The question is which of 10 crystals of space group I-42d has a Debye temperature of 222.48 K, to within 10.00 K. We answer it with PET-MAD-S 1.6 calculations in UPET 0.3.1, one candidate at a time. We list the known mean atomic mass of all candidates below.

| candidate | mean atomic mass (u) |
|---|---|
| ScCuTe2 | 90.9 |
| ZnSnSb2 | 106.9 |
| Ge2SnN4 | 45.7 |
| Hf2GeN4 | 69.4 |
| NaSbN2 | 43.2 |
| BeSnP2 | 47.4 |
| AgInTe2 | 119.5 |
| GaCuSe2 | 72.8 |
| AgGaS2 | 60.4 |
| NaGaS2 | 39.2 |

The choice follows a trend from earlier results for crystals of space group I-42d: those with a higher mean atomic mass mostly show a lower Debye temperature. The first candidate, AgGaS2, gives 248.09 K. The value exceeds the target, and we choose Hf2GeN4, whose mean atomic mass is higher at 69.4 u. It gives 470.11 K. The result for Hf2GeN4 moves away from the target, against the rule of thumb, so mean atomic mass alone does not determine the outcome. We continue the search. Being above the target, this points to a crystal with a higher mean atomic mass, and AgInTe2, at 119.5 u, yields 141.07 K. A linear estimate from the last two points suggests a mean atomic mass near 107.1 u. The closest remaining candidate is ZnSnSb2, at 106.9 u, giving 217.40 K. The result identifies this crystal as the one sought.